### Tuning the minimum direct gap of Si2GeO6 (C222) through the strain along [001] under uniaxial stress

In this section I look for the strain along [001] under uniaxial stress that brings the minimum direct gap of Si2GeO6 (C222) to 4.24 eV, within 0.01 eV, with calculations done in SIESTA at the PBEsol level. Only the settings -1.5, 0, +1.5 and +3 % were available for the runs.

A first run was made at 0 % and gave 4.38 eV. Since the value is too high and a single run cannot tell which direction to move in, a second run at +3 % was needed, and it gives 4.24 eV. This is close enough to the target of 4.24 eV, so the search ended after two runs.